### The density of ZnGeN2 (R3m) as a function of strain along [0001] under uniaxial stress

The question for ZnGeN2 (R3m) is at which strain along [0001] under uniaxial stress its density reaches 5.907 g/cm³, within 0.007 g/cm³. We answer it with PBEsol calculations in VASP. We cannot choose the setting freely, because runs are possible only at -2, -1, 0, +1 and +2 %.

The first run, at 0 %, gives 5.981 g/cm³. As stretching a crystal usually lowers its density, and the present value is too high, the search moves towards +1 %. With this setting we obtain 5.945 g/cm³. A linear estimate based on the last two runs places the target at roughly +2.1 %. At +2 %, the closest setting we can use, the result is 5.909 g/cm³. With this value inside the tolerance, the search is complete after three runs.